Finding the share of Zn replaced by Mg at which ZnO (zinc blende) reaches a target density

Which share of Zn replaced by Mg gives ZnO (zinc blende) a density of 5.526 g/cm³? We accept results within 0.100 g/cm³. The calculations use the unnamed code with PBE. Only a fixed set of settings can be used. These are 0, 25, 50, 75 and 100 %.

At 75 %, the first run gives 3.429 g/cm³. This is too low. One run does not show which way to go, so we try 100 %. It gives 2.728 g/cm³. A linear estimate puts the target at about 0 %. We choose the nearest setting, 0 %. The run gives 5.488 g/cm³. This meets the target. The search is over after three runs.